### The band gap of films that contain tin: a search for a given value

Which of 10 films that contain tin has a band gap of 1.7 eV, within 0.1 eV, is examined here with PBE in VASP 6.6.1, the band gap being calculated for one candidate at a time. The following table lists the candidates together with their mean nearest-neighbour distance, taken from earlier calculations.

```
candidate          crystal structure    film  mean nearest-neighbour distance (Å)
BaSn(001)                       Cmcm   9.4 Å                               3.3119
Si5SnC6(10-10)                  P31m   9.5 Å                               1.8598
Y2GaSn2As(010)                  Amm2   4.4 Å                               2.8780
Ge2Sn2Te3Se(010)                  Cm   4.3 Å                               2.7675
AuPdSn2(10-10)                 P-3m1  14.7 Å                               2.7599
CdSnO3(001)                     C2/m  14.4 Å                               2.0828
MgSnTeC(11-20)                   R3m   3.9 Å                               2.2489
SnPbTeS(11-20)                   R3m   4.4 Å                               2.7605
NiCuAgSn(100)                 Pmn2_1   4.5 Å                               2.6298
InAu2SnSb2(11-20)                R3m   9.7 Å                               2.8142
```

The choice of candidates was guided by earlier results for films that contain tin, according to which those with a larger mean nearest-neighbour distance mostly show a smaller band gap.

For CdSnO3(001), the first crystal calculated, the band gap comes out as 0.9 eV.

The result lies below the target. Accordingly, Si5SnC6(10-10), whose mean nearest-neighbour distance of 1.8598 Å is smaller, is calculated next and gives 1.7 eV.

The target of 1.7 eV is reached within the tolerance, and the search was completed after two runs with this crystal.